Runs with SevenNet-l3i5 in SevenNet are to find the biaxial strain in the (001) plane at which the volume per atom of Y2Mn2O7 (Fd-3m) is 11.62 Å³, within 0.02 Å³. The settings are limited to -1.5, -0.75, 0, +0.75 and +1.5 %.

Start at 0 %, giving 11.55 Å³.

Stretching a crystal usually gives it more volume. With the value too low, this points to +1.5 %, which gives 11.76 Å³.

A straight line through the last two runs reaches the target near +0.50 %. The nearest available setting is +0.75 %, which gives 11.66 Å³.

The search ends with no setting in tolerance. The results for the neighbouring settings 0 % and +0.75 % bracket the target of 11.62 Å³. +0.75 % comes closest, at 11.66 Å³. Interpolating linearly between them gives about +0.48 %.